Determination of the biaxial strain in the (0001) plane that gives LaGa2 (P6/mmm) a specified density

The question considered here is the biaxial strain in the (0001) plane at which LaGa2 (P6/mmm) attains a density of 6.664 g/cm³, with a tolerance of 0.006 g/cm³. Calculations with PBEsol, carried out in GPAW 26.7.0, are used to answer it. Calculations are available only at -0.5, 0, +0.5 and +1 %.

The search begins at +0.5 %, where the result is 6.583 g/cm³.

Because stretching a crystal usually lowers its density, a value that is too low points to −0.5 % as the next setting. This run gives 6.663 g/cm³.

With this result inside the tolerance, the search is complete after two runs.